Using MACE-MPA-0 in MACE, runs on MnBi (NiAs type) are made at several values of pressure until the density comes to 10.449 g/cm³, within 0.040 g/cm³. No settings other than 0, 1.5, 3, 4.5 and 6 GPa could be computed in this series.

At 0 GPa, the result was 9.677 g/cm³. It is known that pressure raises the density. As the present value is too low, the search moved to 3 GPa, which gave 10.107 g/cm³. A linear estimate from the last two results places the target near 5.4 GPa. The run at 6 GPa, the closest setting available, gave 10.474 g/cm³. This result falls within the accepted tolerance around the target of 10.449 g/cm³. No further setting was tested.